For TeO3 (R-3c), the mean nearest-neighbour distance depends on the pressure. The aim is a mean nearest-neighbour distance of 1.9846 Å, within 0.0020 Å. We calculate it with PBE+D3(BJ) in CP2K 2026.2. Only the settings 0, 5, 10 and 15 GPa can be computed. Values between them are not available.

The search starts at 15 GPa, which gives 1.9744 Å. So far the result is too low. It is known that pressure usually brings the atoms closer together. The search therefore moves to 5 GPa. The value there is 1.9984 Å. A straight line through the two latest results suggests about 10.8 GPa. Since 10 GPa is the nearest setting, we run there. It gives 1.9855 Å. This is within the tolerance. No further run is needed.